Finding the pressure that gives Ni2Ge (P6_3/mmc) a chosen change in volume per atom

At what pressure does the change in volume per atom of Ni2Ge (P6_3/mmc) reach −6.964 %, within 0.300 %? We answer this with calculations using PET-OMat-S in UPET. Only the following settings are available for runs: 5, 10, 15 and 20 GPa.

The first run, at 10 GPa, gives −4.908 %. We are above the target and do not yet know in which direction the value falls, so a second run is made at 20 GPa. It yields −8.690 %. A straight line through the last two runs reaches the target at about 15.4 GPa. The nearest available setting is 15 GPa, which gives −6.924 %. The value falls within the tolerance, so no further runs are needed. In all, the search took three runs.

Here is the full list of runs from this exercise, kept in the order of calculation.

```
pressure (GPa)  change in volume (%)
10                            −4.908
20                            −8.690
15                            −6.924
```